## Screening films that contain potassium for a target electron affinity

Using GPAW 26.7.0 with HSE06@PBE, candidates from 14 films that contain potassium are calculated one by one until one has an electron affinity of 1.06 eV within 0.07 eV. Prior to these calculations, PBEsol was used to relax the structures.

Earlier calculations give the band gap of each candidate:

| candidate | crystal structure | film | band gap (eV) |
|---|---|---|---|
| KNa2SbS4(001) | I-42m | 7.8 Å | 3.5 |
| KLaHf2O6(100) | I-42m | 11.4 Å | 5.5 |
| KMgAs(11-20) | P6_3mc | 4.5 Å | 1.6 |
| K4HgP2(11-20) | R-3m | 11.2 Å | 1.2 |
| K3AuGe4(100) | Pmmn | 16.4 Å | 0.6 |
| KI(001) | rock salt | 17.5 Å | 4.9 |
| K4NaCl5(010) | Immm | 6.2 Å | 6.1 |
| RbK5Cl6(010) | C2/m | 13.4 Å | 5.7 |
| K2MgCl4(100) | I4/mmm | 7.4 Å | 5.5 |
| KNaF2(11-20) | R-3m | 3.5 Å | 7.0 |
| K3Na2Cl5(010) | Immm | 12.1 Å | 6.2 |
| KTlBr2(11-20) | P-3m1 | 9.0 Å | 4.1 |
| KCl(110) | – | 9 Å, K at the surface | 5.7 |
| K4PdPt(11-20) | R-3m | 8.0 Å | 1.1 |

Among films that contain potassium, earlier results show that a larger band gap mostly goes with a smaller electron affinity, and the choice follows this.

A first calculation, for KMgAs(11-20), returns 1.83 eV. Above target, so the search moves to a larger band gap: KNa2SbS4(001) at 3.5 eV gives 3.48 eV. Contrary to the rule of thumb, KNa2SbS4(001) takes the result away from the target, showing that band gap is not the whole story. Searching continues. Since the result exceeds the target, KNaF2(11-20) follows, with a larger band gap of 7.0 eV, and yields 0.95 eV. Linear estimate: a band gap near 6.8 eV. The closest remaining candidate is K3Na2Cl5(010) at 6.2 eV, which yields 1.07 eV. That matches the target of 1.06 eV, so this is the crystal the search was looking for. Total: four runs.